At which pressure does the lattice parameter a of Ga2SeS (R3m) reach 3.6282 Å, within 0.0050 Å? We answer this with PET-OMat-S+D3(BJ) calculations in UPET 0.3.1. Only the settings 0, 1.5, 3, 4.5 and 6 GPa are available, so the search is limited to these values.

We start at 0 GPa and get 3.6881 Å. The current value is too high. From physics, pressure usually shortens the lattice parameters. That points us to 1.5 GPa, and the run gives 3.6567 Å. A straight line through the last two runs reaches the target at about 2.9 GPa. The nearest available setting is 3 GPa, which gives 3.6297 Å. The result matches the target within the tolerance, so we stop here.